Search for a chosen formation energy among crystals that contain lutetium

A formation energy of -0.9312 eV/atom, within 0.1000 eV/atom, is sought among 15 crystals that contain lutetium. Candidates are calculated one after another with HSE06 in the unnamed plane-wave code. The mean atomic mass is already available for each candidate. It is shown in the table.

| candidate | structure | mean atomic mass (u) |
|---|---|---|
| Lu2CdSiO6 | R-3 | 58.6 |
| LaLu3Al4O12 | Im-3m | 48.2 |
| Lu2NiO4 | I4/mmm | 67.5 |
| Lu3Sb2S | P-3m1 | 133.4 |
| LaLuSe3 | Pnma | 110.2 |
| LuBiO4 | I4_1/a | 74.7 |
| Lu4GeSnTe2 | I-4 | 143.3 |
| Lu2BiAs | P4/nmm | 158.5 |
| LuTaO4 | Cmc2_1 | 70.0 |
| LuNbO4 | I4_1/a | 55.3 |
| Lu2BiN | P4/nmm | 143.2 |
| LaLuGa2O6 | R32 | 54.9 |
| Lu2GeTe | I-42d | 137.5 |
| LuVO4 | I4_1/a | 48.3 |
| LuWO4 | Cmmm | 70.5 |

The search was guided by earlier results for crystals that contain lutetium. In these, the formation energy is mostly higher where the mean atomic mass is higher.

First, LuTaO4 is tried. It gives a formation energy of -3.2694 eV/atom.

The result is below the target. So the next candidate has a higher mean atomic mass: Lu2BiAs, at 158.5 u. It gives -0.8762 eV/atom.

This crystal is the one sought. The search needed two runs in total.